Finding the biaxial strain in its plane that gives WTeSe (single layer) a chosen film height

We want the film height of WTeSe (single layer) to come to 3.767 Å, within 0.009 Å, and ask which biaxial strain in its plane achieves this. The answer comes from PBEsol calculations in ABINIT 10.8.3. Only the settings -2.4, -1.2, 0, +1.2 and +2.4 % are open to calculation, and no values in between can be tried.

We begin at 0 % and obtain 3.678 Å. We are below the target, and one run cannot show the way. A second run, at -1.2 %, gives 3.722 Å. Drawing a straight line through the last two results, we expect the target at roughly -2.4 %. We run at -2.4 %, the closest available setting, and obtain 3.771 Å. This meets the tolerance, and no further runs are needed.